## MgGa4CdO8 (F-43m): setting the transverse strain by adjusting the strain along [110] under uniaxial stress

The aim was a transverse strain of −0.647 % for MgGa4CdO8 (F-43m), within 0.070 %, by adjusting the strain along [110] under uniaxial stress. All runs were PBEsol calculations in VASP 6.6.1. The set-up only allows runs at -2, -1, +1 and +2 %, so I can't check any intermediate values.

To begin with I did a run at −1 % and got 0.327 %. So far the value had come out too high. As a crystal that is stretched in one direction usually shrinks across it, the sensible next step was +2 %, and that run gave −0.658 %. That falls within the tolerance, so no further runs were needed. Exactly −0.647 % would, by interpolation between the runs, correspond to about +1.97 %.